The task was to find the pressure at which the volume per atom of HgTe (zinc blende) reached 31.08 Å³, within 0.10 Å³. This was determined with Stillinger-Weber calculations in LAMMPS. No runs could be made outside the settings 0, 1, 2 and 4 GPa.

The first run, at 0 GPa, gave 33.70 Å³. Because pressure lowers the volume per atom, and because the value so far was too high, the search continued with 1 GPa. This run gave 32.94 Å³. A straight line through the last two runs reached the target at about 3.4 GPa. The nearest available setting was 4 GPa, which gave 31.01 Å³. The result met the target of 31.08 Å³ within the tolerance, so no further runs were made.